Determination of the share of In replaced by Al required for a given density of In5Sb2P3 (Cm)

This section determines, by calculation with PBEsol in VASP 6.6.1, the share of In replaced by Al that gives In5Sb2P3 (Cm) a density of 4.15 g/cm³ to within 0.10 g/cm³. At settings other than 0, 40, 60, 80 and 100 %, no runs could be done.

A first run is made at 40 %. It gives 4.59 g/cm³.

The result exceeds the target, and one run alone does not show which way the setting should change. A second run at 0 % gives 5.25 g/cm³.

A straight line through the last two runs reaches the target at about 67 %. The nearest available setting is 60 %, which gives 4.18 g/cm³.

With this value the tolerance is met, and the search is complete.